### Screening of crystals of three elements for effective hole mass

Which of 9 crystals of three elements has an effective hole mass of 1.788 mₑ, within 0.040 mₑ? The effective hole mass is calculated for one candidate at a time with PBEsol+D3(BJ) in SIESTA. The crystal structures were relaxed beforehand with r2SCAN. From earlier calculations, the candidates have the following minimum direct gaps.

```
candidate         minimum direct gap (eV)
NaInTe2 (I4/mcm)                    0.752
ZnGeN2 (Pna2_1)                     1.962
Na3SbS4 (I-43m)                     1.865
Si2SnN4 (P2_1/m)                    2.456
Ga5As4P (Cm)                        0.791
AlIn3N4 (Pm)                        0.462
Si7SnC8 (P3m1)                      2.463
MgSiO3 (R3c)                        5.521
Cd4HgS5 (R3m)                       0.638
```

Among crystals of three elements, a larger minimum direct gap has mostly gone with a larger effective hole mass in earlier results. The choice of candidates follows this rule.

The first candidate, AlIn3N4, gives an effective hole mass of 0.198 mₑ. Too low, so the search turns to a larger minimum direct gap, choosing MgSiO3 (5.521 eV), which gives 1.775 mₑ. The search ends here, as this crystal fulfils the requirement.